Screening of arsenic-doped crystals for a given substitution energy

Calculations with PBEsol in the unnamed plane-wave code are made for one candidate at a time to find which of 13 arsenic-doped crystals has a substitution energy of 4.3 eV to within 0.2 eV.

Starting point: change in volume per atom per candidate, from earlier calculations.

\begin{tabular}{lrrr}
\hline
candidate & crystal structure & defect & change in volume (\%) \\
\hline
FeSi & CsCl type & As-doped, cell of 32 atoms & 1.460 \\
Ta3NbO10 & Amm2 & As-doped, cell of 28 atoms & -0.582 \\
Ti6SiGe2 & P-62m & As-doped, cell of 54 atoms & 0.049 \\
Pt2Si3 & P6\_3/mmc & As-doped, cell of 40 atoms & 0.700 \\
Sr2Ca2BiSbO & I4mm & As-doped, cell of 35 atoms & -1.502 \\
MnCN2 & R-3m & As-doped, cell of 32 atoms & 4.974 \\
BaAl2Se2S2 & Cccm & As-doped, cell of 28 atoms & 0.541 \\
Ag5PS4Cl2 & Amm2 & As-doped, cell of 36 atoms & 0.735 \\
CdCu2GeTe4 & I-42m & As-doped, cell of 32 atoms & -1.677 \\
Pt2SiGe & P2\_1/m & As-doped, cell of 32 atoms & 0.986 \\
Hf8CN4 & R-3m & As-doped, cell of 26 atoms & 4.378 \\
Ba5Sn3 & I4/mcm & As-doped, cell of 32 atoms & -1.699 \\
Fe2SeO & Cmmm & As-doped, cell of 32 atoms & 2.951 \\
\hline
\end{tabular}

Earlier results for arsenic-doped crystals show that those with a larger change in volume per atom mostly have a higher substitution energy. This guides the choice of candidates.

Run 1: As-doped BaAl2Se2S2, 2.9 eV. This is too low, so a crystal with a larger change in volume per atom is next: As-doped FeSi, with 1.460 %. It gives 2.1 eV. Contrary to the guiding rule, As-doped FeSi is further from the target. Other factors besides change in volume per atom are involved, and the search goes on. Since the result is below target, As-doped Hf8CN4 is chosen for its larger change in volume per atom of 4.378 %. It gives 4.3 eV. This is the crystal that was looked for, and the search ends.